Picking one of the crystals that contain silver by its bulk modulus

Among 14 crystals that contain silver, we are looking for one whose bulk modulus is 78 GPa, to within 3 GPa. Each candidate is calculated in turn with LDA in CP2K 2026.2.

Earlier calculations give us a starting point: the volume per atom of each candidate, shown in the table below.

| candidate | volume per atom (Å³) |
|---|---|
| AlCuAg (P3m1) | 14.177 |
| YInAg2S4 (I-4) | 24.060 |
| AgBiPI (R3m) | 25.381 |
| CuAgHgSiTe4 (I-4) | 28.531 |
| TlAgSe2 (I-42d) | 27.778 |
| CdAg (CsCl type) | 17.710 |
| AgBiSbI (R3m) | 29.401 |
| Cu3Ag3Sn2 (Pmm2) | 15.795 |
| ZnCuAgGeS4 (I-4) | 18.952 |
| InAgSe2 (P3m1) | 26.934 |
| InAgSb2 (P-6m2) | 25.347 |
| Ag2HgSiTe4 (I-42m) | 30.175 |
| GaCd2AgSe4 (I-42m) | 25.610 |
| Al2CuAgTe4 (I-42m) | 27.874 |

Earlier results for crystals that contain silver show that those with a larger volume per atom mostly have a lower bulk modulus. We use this to guide the choice among the candidates. Our first calculation is for InAgSe2, with a result of 57 GPa. We are too low, which points to a crystal with a smaller volume per atom. With 25.347 Å³, InAgSb2 fits, and it gives 65 GPa. A linear estimate from the last two results suggests a volume per atom of roughly 22.768 Å³. YInAg2S4, with 24.060 Å³, is the nearest candidate left, and its result is 66 GPa. Too low. The next candidate should have a smaller volume per atom, so we pick ZnCuAgGeS4, with 18.952 Å³, and get 85 GPa. After four runs, we have to stop here. The results and the search rule point to a volume per atom somewhere from 18.952 Å³ to 24.060 Å³, and no candidate we have not yet tried lies in that window. The nearest we came was ZnCuAgGeS4's value of 85 GPa.